Using GPAW at the PBE+D3 level, we calculate the band gap of 15 crystals that contain tellurium one at a time until a value of 2.89 eV, within 0.10 eV, is found. Structural relaxation was carried out beforehand at the PBEsol level. The mean atomic mass, already known for every candidate, is listed below.

<table>
<tr><th>candidate</th><th>structure</th><th>mean atomic mass (u)</th></tr>
<tr><td>InBiTe</td><td>P3m1</td><td>150.47</td></tr>
<tr><td>Zn2TeSe</td><td>R3m</td><td>84.33</td></tr>
<tr><td>Zn4Be2TeSe3S2</td><td>Cm</td><td>59.01</td></tr>
<tr><td>CdTe</td><td>wurtzite</td><td>120.00</td></tr>
<tr><td>HgTe</td><td>zinc blende</td><td>164.09</td></tr>
<tr><td>TeO2</td><td>P4_32_12</td><td>53.20</td></tr>
<tr><td>MgCd2Te3</td><td>Immm</td><td>105.32</td></tr>
<tr><td>MgCdTe2</td><td>R3m</td><td>97.98</td></tr>
<tr><td>BiSbTe2Se</td><td>Cm</td><td>132.98</td></tr>
<tr><td>Hg5Te4S</td><td>Imm2</td><td>154.54</td></tr>
<tr><td>Zn4Be2Te2Se3S</td><td>Cm</td><td>66.98</td></tr>
<tr><td>Cd2SnTeSe2</td><td>P-3m1</td><td>104.85</td></tr>
<tr><td>Be4Te3Se</td><td>P-43m</td><td>62.23</td></tr>
<tr><td>Na2Zn3Te4</td><td>P-43m</td><td>83.61</td></tr>
<tr><td>GaAgTeSe</td><td>P3m1</td><td>96.04</td></tr>
</table>

For crystals that contain tellurium, earlier data suggest that the band gap is mostly smaller where the mean atomic mass is higher, which is used to direct the search. For the first candidate, GaAgTeSe, the calculated band gap is 0.00 eV. As this falls short of the target, a crystal with a lower mean atomic mass is chosen next: TeO2, with 53.20 u, which gives 2.88 eV. The target is reproduced within the tolerance, and this crystal is accordingly selected.